# Selection of a crystal with a given maximum zone-centre phonon frequency without LO shift from a set of crystals that contain gallium

Among 9 crystals that contain gallium, the one with a maximum zone-centre phonon frequency without LO shift of 777.84 cm⁻¹, within 20.00 cm⁻¹, is sought. The maximum zone-centre phonon frequency without LO shift is calculated for one candidate at a time with PET-MAD-S 1.6 in UPET 0.3.1. The candidates are listed below together with their bulk modulus, taken from earlier calculations.

```
candidate     structure  bulk modulus (GPa)
Al2Ga3Sb3As2        R3m                57.5
Ga2SbP            P-4m2                60.9
Al3GaIn2N6         P3m1               179.2
Ga2CuSnN4         P-6m2               178.7
YSc3GaN5            R3m               191.2
GaAlN2            P-4m2               198.2
Ga2In2SbN3           Pm                95.5
Ga2TeS             R-3m                58.1
Ga2InSb3           Imm2                45.3
```

Candidates were chosen with reference to earlier results for crystals that contain gallium, which show that a higher bulk modulus mostly goes with a higher maximum zone-centre phonon frequency without LO shift. The first candidate is Ga2CuSnN4, for which a maximum zone-centre phonon frequency without LO shift of 828.42 cm⁻¹ is obtained. Since the value is too high, the search moves to a lower bulk modulus. For Ga2SbP, with 60.9 GPa, 324.66 cm⁻¹ is obtained. This result is too low, so a crystal with a higher bulk modulus is taken next: Ga2In2SbN3, with a bulk modulus of 95.5 GPa. It gives 661.11 cm⁻¹. No further candidate was identified. On the basis of the calculated values and the rule applied throughout the search, a bulk modulus between 95.5 GPa and 178.7 GPa would be required, and no untried crystal lies in this range. The closest value obtained was 828.42 cm⁻¹, for Ga2CuSnN4.